Which of 9 crystals of four elements has a formation energy of -3.17 eV/atom, within 0.10 eV/atom? We answer this by calculating one candidate at a time with PBE in CP2K.

The table below lists the mean atomic mass of each candidate, which is already known.

\begin{tabular}{lrr}
\hline
candidate & structure & mean atomic mass (u) \\
\hline
HfTa3As2C2 & P3m1 & 112 \\
FeCoSiGe & P4mm & 54 \\
MgHfCu2S4 & P-3m1 & 57 \\
LaSc2BiO6 & P3m1 & 53 \\
ZrTi2PbS6 & P4/mmm & 59 \\
YSc2TiO6 & R32 & 32 \\
HfCd2SiO6 & Cm & 53 \\
BaCd2TeC & P3m1 & 100 \\
TiGe2SnO6 & P4/mmm & 41 \\
\hline
\end{tabular}

The choice is guided by earlier results for crystals of four elements. In those, crystals with a higher mean atomic mass mostly show a higher formation energy. For FeCoSiGe, the first candidate, the formation energy is -0.10 eV/atom. The result is above the target. We therefore choose a candidate with a lower mean atomic mass, namely YSc2TiO6 (32 u), and obtain -3.16 eV/atom. This value matches the target of -3.17 eV/atom, so the crystal is the one sought, and we stop here.